**Density of La2FeCoO6 (P-1) as a function of strain along [100] under uniaxial stress**

Target: density of La2FeCoO6 (P-1) equal to 7.22 g/cm³ (tolerance 0.01 g/cm³). Varied: strain along [100] under uniaxial stress. Method: PBEsol, VASP 6.6.1. No runs are provided outside the set 0, +1.5, +3 and +4.5 %.

Starting value: 7.27 g/cm³ at 0 %. The current value is too high. Since stretching a crystal usually lowers its density, the next setting is +3 %, which gives 7.18 g/cm³.

The last two runs, joined by a straight line, give an estimate of +1.7 %. At +1.5 %, the nearest setting available, the result is 7.22 g/cm³. This value meets the target within the tolerance, and the search is finished after three runs.